Using GPAW with PBE+D3(BJ), we determined which biaxial strain in the (0001) plane brings the mean nearest-neighbour distance of BiTe (P-3m1) to 3.113 Å, allowing a deviation of 0.001 Å. Runs are available at 0, +0.8, +1.6 and +2.4 % and at no other settings.

Starting at 0 %, we obtain 3.099 Å. The current value is too low. As stretching a crystal usually moves its atoms apart, the appropriate next setting is +1.6 %, and this yields 3.113 Å. With the target of 3.113 Å now matched within the tolerance, the search ends after two runs.